# Strain along [001] under uniaxial stress as a handle on the mean nearest-neighbour distance of Sc2AlN3 (I4/mmm)

The question here is which strain along [001] under uniaxial stress brings the mean nearest-neighbour distance of Sc2AlN3 (I4/mmm) to 2.1855 Å, with a tolerance of 0.0040 Å. The runs were done with revPBE in VASP. Only the settings 0, +1.5, +3 and +4.5 % are available for runs.

Starting at 0 %, we get 2.1088 Å. The value so far is too low. Since stretching a crystal usually moves its atoms apart, the next run uses +3 %, which gives 2.1620 Å.

A straight line through the last two runs reaches the target at about +4.3 %. The nearest available setting is +4.5 %, which gives 2.1856 Å. That meets the target: at +4.5 %, the result is 2.1856 Å, after three runs in all.

Here is the full list of runs, kept in the order in which they were made.

| strain (%) | mean nearest-neighbour distance (Å) |
|---|---|
| 0 | 2.1088 |
| 3 | 2.1620 |
| 4.5 | 2.1856 |